The aim is to find the pressure at which SrSe (rock salt) has a minimum direct gap of 2.94 eV, within 0.01 eV. The minimum direct gap is calculated with SCAN in VASP 6.6.1. Runs are possible only at the following settings: 0, 2, 4 and 8 GPa.

A first calculation at 0 GPa gives 3.23 eV. The first run used the outermost setting and gave a value that is too high. Only settings on one side remain, so the next run uses 4 GPa. It gives 3.08 eV. By a linear estimate through the last two points, the target lies at about 7.7 GPa. The next run uses 8 GPa and yields 2.94 eV. With this result inside the tolerance of the target, the search is complete.